Among 15 crystals of space group P-6m2, we search for one with a density of 3.940 g/cm³ within 0.200 g/cm³, calculating each candidate separately with PBE+D3(BJ) in VASP.

The candidates and their known mean atomic masses are listed in the table.

| candidate | mean atomic mass (u) |
|---|---|
| Al2SbP | 51.67 |
| ScB7P8 | 23.03 |
| TaWP2Cl2 | 82.94 |
| TiWSe4 | 91.27 |
| CdHgSbF | 113.44 |
| NbWP2Cl2 | 68.27 |
| MoBiBr | 128.28 |
| TaSbP2I2 | 103.08 |
| TaSnS4 | 71.32 |
| GaCuSeS | 61.08 |
| HfWSe2S2 | 97.40 |
| VWP2Cl2 | 61.27 |
| HgGeN2 | 75.31 |
| AlB2N3 | 15.10 |
| TiMoS4 | 45.34 |

The next candidate was chosen using a trend from earlier results for crystals of space group P-6m2: a higher mean atomic mass mostly goes with a higher density.

TiWSe4 is calculated first, with a result of 7.426 g/cm³. Since the value is too high, the next candidate is Al2SbP, with a lower mean atomic mass of 51.67 u. Its result is 3.560 g/cm³. The last two results give a linear estimate of about 55.56 u for the mean atomic mass. Among the candidates left, GaCuSeS is closest with 61.08 u, and its result is 5.025 g/cm³. We stopped after three runs because no untried candidate has a mean atomic mass between 51.67 u and 61.08 u. According to the results and the search rule, this is the range where the wanted crystal should lie. Among the computed crystals, Al2SbP was closest, at 3.560 g/cm³.